This section asks one question. What biaxial strain in the (110) plane gives Zn2HgSn3P6 (P-4m2) a mean nearest-neighbour distance of 2.490 Å, within 0.002 Å? Runs with PBE in VASP 6.6.1 settle it. The available settings are -2, -1, 0, +1 and +2 %. No others can be used.

A first run at -2 % gives 2.465 Å. The value so far is too low. It is known that stretching a crystal usually moves its atoms apart. The next run therefore used -1 % and gave 2.473 Å. The last two runs define a straight line. It meets the target near +1.1 %. The nearest setting we can use is +1 %, which gives 2.489 Å. This matches the target within the tolerance, so the search ends after three runs.